Here we look for the biaxial strain in the (001) plane at which the volume per atom of ZnSe (zinc blende) equals 23.27 Å³, within 0.03 Å³, based on WC calculations in SIESTA. Runs are available only at the following settings: 0, +1.2, +2.4 and +3.6 %.

Starting at 0 %, the calculation gives 22.93 Å³. So far the result is too low. It is known that stretching a crystal usually gives it more volume, which points the search toward +1.2 %. That run gives 23.11 Å³. The last two runs, joined by a straight line, give an estimate of about +2.3 %. The next run therefore goes to +2.4 %, the nearest available setting, giving 23.29 Å³. This result is close enough to the target of 23.27 Å³, and the search stops after three runs.